Here is the search for a density of 5.42 g/cm³, within 0.20 g/cm³, among 14 crystals that contain oxygen. The density was calculated for one candidate at a time, with SevenNet-0 in SevenNet 0.13.0. Here are the candidates with their mean atomic mass, which we already know:

\begin{tabular}{lr}
\hline
candidate & mean atomic mass (u) \\
\hline
TiSnO4 (P312) & 38 \\
NaHf2HO5 (Cm) & 51 \\
MgCO3 (R-3c) & 17 \\
Ba2CoCuO6 (P-3m1) & 49 \\
Al2SnPbO6 (R32) & 48 \\
ZrTiO4 (Pmmn) & 34 \\
KGaO2 (P6\_3/mmc) & 35 \\
Zn5CdO6 (P3m1) & 45 \\
NbBO4 (I4\_1/amd) & 28 \\
BaZrAl2O6 (Imm2) & 38 \\
HfZn2SnO6 (R3) & 52 \\
HfTiSnPbO6 (F-43m) & 65 \\
BaSrZrTiO6 (Pmmm) & 46 \\
ScAuO3 (C2/c) & 58 \\
\hline
\end{tabular}

Among crystals that contain oxygen, a higher mean atomic mass usually goes with a higher density, at least in earlier results. That steered which candidates I picked.

1. For Ba2CoCuO6, the first candidate, the density came out as 5.85 g/cm³.
2. Being above the target, this pointed towards a lower mean atomic mass, so I took BaSrZrTiO6 next, with a mean atomic mass of 46 u, and got 5.50 g/cm³.

So this is the crystal in question, and the search ended after two runs.